**LaNi5 (P6/mmm): adjusting the share of Ni replaced by Pt to reach a set density of states near the Fermi level**

For LaNi5 (P6/mmm), we look for the share of Ni replaced by Pt at which the density of states near the Fermi level comes to 1.076 states/eV per atom, allowing a deviation of 0.020 states/eV per atom. Each run uses PBE in GPAW 26.7.0. Calculations are available only at the following settings: 0, 20, 60, 80 and 100 %.

Starting at 60 %, the calculation yields 0.950 states/eV per atom. So far the value is below the target. A second point at 0 % gives 1.109 states/eV per atom. Drawing a straight line through the last two points gives an estimate of about 12 %. We run the nearest setting, 20 %, and get 1.066 states/eV per atom. With this result inside the tolerance, the search ends after three runs.